**Finding the strain along [0001] under uniaxial stress at which Mg4SiSnO8 (P3m1) attains a target band gap**

At what strain along [0001] under uniaxial stress does the band gap of Mg4SiSnO8 (P3m1) come to 2.80 eV, within 0.01 eV? Calculations with LDA in GPAW provide the answer. Before these calculations, I relaxed the crystal structures with PBEsol. I could run the calculations only at the following settings: 0, +0.5, +1 and +1.5 %.

At +1 %, the first calculation yielded 2.84 eV. The value was too high. Since one run alone does not indicate the direction, a second run followed at +0.5 %, giving 2.87 eV. The last two runs, joined by a straight line, point to about +1.67 %. I therefore calculated at +1.5 % and obtained 2.81 eV. The result meets the target of 2.80 eV within the tolerance, which ended the search after three runs.